# Dependence of the mean nearest-neighbour distance of TaNbS4 (P-3m1) on strain along [1-100] under uniaxial stress

For TaNbS4 (P-3m1), the strain along [1-100] under uniaxial stress is varied until the mean nearest-neighbour distance is within 0.0004 Å of 2.4681 Å. All runs use PBE+D3(BJ) in GPAW 26.7.0. Calculations are available only at -1.2, 0, +1.2 and +2.4 %.

The first run, at 0 %, gives 2.4667 Å. Value so far: too low. Physically, stretching a crystal usually moves its atoms apart. The search therefore moves to +1.2 %, with the result 2.4678 Å. This value meets the target within the tolerance, and the search is finished after two runs.